# Finding the strain along [0001] under uniaxial stress that gives BaTiO3 (P6_3/mmc) a wanted transverse strain

Calculations with PBE in the unnamed code are used to determine the strain along [0001] under uniaxial stress at which the transverse strain of BaTiO3 (P6_3/mmc) comes to -0.237 %, within a tolerance of 0.040 %. A run is possible at each of -2, -1, +1 and +2 %, and these are the only settings we can use.

We begin at -2 %, where the calculation yields 0.463 %. The result up to this point is too high. It is known that a crystal that is stretched in one direction usually shrinks across it, so the setting has to be shifted accordingly, and with +1 % the calculation gives -0.219 %. This lies within the tolerance of the target, so the search ends here.